## Tuning the band gap of MgPb4Te2Se3 (Cm) by share of Pb replaced by Sn

The aim is to find the share of Pb replaced by Sn at which MgPb4Te2Se3 (Cm) has a band gap of 0.197 eV, within 0.020 eV. Method: PBE in CP2K. Calculations can be done at 0, 25, 50, 75 and 100 % and at no other setting.

A run at 0 % yields 0.718 eV. Starting at the extreme setting left a value that is too high. Every remaining setting lies on one side. The next run uses 50 % and gives 0.403 eV.

The last two results, joined by a straight line, hit the target at about 83 %. A run at 75 %, the nearest setting, gives 0.271 eV. A linear estimate from the last two runs puts the target near 89 %. The closest setting, 100 %, gives 0.211 eV. The result lies within the tolerance, so no further run is needed.